**Biaxial strain in the (010) plane as a control on the volume per atom of Ba2Sn3 (Immm)**

For Ba2Sn3 (Immm), the goal is a volume per atom of 35.26 Å³ within 0.05 Å³, and the biaxial strain in the (010) plane that gives it is sought through PBEsol calculations in VASP 6.6.1. Runs are possible at -0.8, 0, +0.8 and +1.6 % only, so the answer has to be one of these settings.

With the setting at 0 %, the first result is 34.56 Å³. The value so far is too low. Since stretching a crystal usually gives it more volume, the next setting is +1.6 %, which gives 35.23 Å³. Here the target of 35.26 Å³ is met within the tolerance, after two runs in total.